Target: electron affinity equal to 5.400 eV within 0.100 eV, among 15 sheets that contain sulfur. Method optB88-vdW, code CP2K, one candidate per run.

Earlier calculations give the following band gaps for the candidates:

```
candidate                     form  band gap (eV)
GeSnS4                single layer            0.9
WMoS4                 single layer            1.7
Hf2SnS6                   2 layers            1.0
SrBiS2F               single layer            0.9
CdSnP2S6              single layer            2.0
Mo2SeS3                   2 layers            1.0
InS         turned 180°, S over In            1.2
PbS                   single layer            1.8
HfSeS                     2 layers            0.7
Sb2S3                     3 layers            0.4
Pb2SeS                single layer            1.6
ZrHfSnSeS5            single layer            0.8
HfS2                      2 layers            1.3
ZrHf4TiS12            single layer            0.9
CdSnAs2S6             single layer            1.1
```

In sheets that contain sulfur, the band gap and electron affinity have mostly moved in opposite directions in earlier results: a larger band gap, a smaller electron affinity. That is used to pick the next candidate.

The first run, for Sb2S3, gives 5.659 eV. Too high. Moving to a larger band gap, I ran HfSeS (band gap 0.7 eV) and got 5.394 eV. This crystal meets the target within the tolerance. Total: two runs.